This section describes a search among 14 crystals of space group R-3m that contain carbon for a Drude plasma energy of 4.543 eV, within a tolerance of 0.100 eV. Each candidate was calculated in turn with r2SCAN as implemented in the unnamed plane-wave code.

Below, the candidates are listed together with their Fermi velocity from earlier calculations.

```
candidate  mean Fermi velocity (×10⁵ m/s)
V2GaC                                 3.3
HfTaC2                                7.9
Ti2CN                                 6.2
ZrAlC2                                4.5
ZrVC2                                 4.1
Ti2AlC                                4.5
Hf2C                                  3.9
TiNbC2                                6.5
ZrTaC2                                7.7
La2C                                  4.1
Hf2AlC                                6.1
Nb2GaC                                5.0
ZrNbC2                                6.6
HfNbC2                                6.7
```

For crystals of space group R-3m that contain carbon, earlier results indicate that the Drude plasma energy is mostly higher where the Fermi velocity is higher. The choice of candidates follows this trend. Starting with TiNbC2, we obtain a Drude plasma energy of 5.926 eV. This is above the target, so we turned to ZrAlC2, whose Fermi velocity of 4.5 ×10⁵ m/s is lower. Its result is 5.652 eV. Since the result is too high, we moved to a lower Fermi velocity and calculated Hf2C (3.9 ×10⁵ m/s), obtaining 4.196 eV. Since the result is too low, we moved to a higher Fermi velocity and calculated ZrVC2 (4.1 ×10⁵ m/s), obtaining 4.561 eV. This crystal satisfies the target of 4.543 eV, which ends the search.